For Ta2MoO8 (Cmm2), we searched for the biaxial strain in the (100) plane at which the density equals 6.12 g/cm³ to within 0.01 g/cm³, using SevenNet-l3i5 as implemented in SevenNet. Runs could be performed only at 0, +0.8, +1.6 and +2.4 %.

A first run at 0 % gives 6.19 g/cm³. At this point the value is too high. It is known that stretching a crystal usually lowers its density. Following this, we chose +1.6 %, which gives 6.05 g/cm³.

The linear estimate based on the last two runs is about +0.80 %. At +0.8 %, the nearest setting available, the result is 6.12 g/cm³. This is within the tolerance, so the search is complete.

To make the procedure easier to follow, the runs described above are listed here in the order they were made.

| strain (%) | density (g/cm³) |
|---|---|
| 0 | 6.19 |
| 1.6 | 6.05 |
| 0.8 | 6.12 |